Search for a given minimum optical phonon frequency among crystals of space group Cm

To find which of 11 crystals of space group Cm came to a minimum optical phonon frequency of 104.9 cm⁻¹, within 6.0 cm⁻¹, candidates were calculated singly in UPET 0.3.1 with PET-OMat-S.

Below, each candidate is listed with its bulk modulus, taken from earlier calculations.

```
candidate    bulk modulus (GPa)
SiSnPb                     39.0
Y3Sc2InN6                 165.0
In4AsP3                    54.5
ScAl4GaN6                 177.1
Zn2Hg3Se2S3                51.6
Zr2TaCo3                  148.6
NiIr2RuSi8                167.7
TaVH                      175.5
Na2Au2GePb                 40.1
Ta3Si5Ge                  168.2
Co2NiRuSi8                154.6
```

The search was guided by a trend seen earlier for crystals of space group Cm: where the bulk modulus was higher, the minimum optical phonon frequency was mostly higher as well.

1. In4AsP3 was calculated first. Its minimum optical phonon frequency was 47.1 cm⁻¹.
2. Since the value fell short of the target, the next candidate was Zr2TaCo3, with a higher bulk modulus of 148.6 GPa. Its result was 42.6 cm⁻¹.
3. For Zr2TaCo3, the result departed from the target in spite of its bulk modulus, so the rule of thumb did not fully hold. A candidate with a higher bulk modulus was needed because the result was too low. ScAl4GaN6, with 177.1 GPa, gave 186.5 cm⁻¹.
4. A straight line through the last two results put the target at a bulk modulus of about 160.9 GPa. Of the remaining candidates, Y3Sc2InN6 came nearest, at 165.0 GPa, and it gave 102.2 cm⁻¹.

The search ended here, since this was the crystal that had been sought.